Target: a band gap of 3.21 eV for BaSrZr2O6 (Amm2), within 0.01 eV. The biaxial strain in the (100) plane is varied. Runs use PBE in SIESTA. Runs are available only at 0, +0.8, +1.6 and +2.4 %.

At 0 %, the first run gives 3.14 eV.

The first run used the setting at the end of the range, and its value was too low. Only settings on one side remain. The next run uses +0.8 % and gives 3.15 eV.

Right direction, but not far enough. So the next run is at +2.4 %. Result: 3.22 eV.

This is within the tolerance. The search ends.

Interpolating between the runs gives about +2.171 % for exactly 3.21 eV.

For reference, the table repeats all runs in the order they were carried out.

| strain (%) | band gap (eV) |
|---|---|
| 0 | 3.14 |
| 0.8 | 3.15 |
| 2.4 | 3.22 |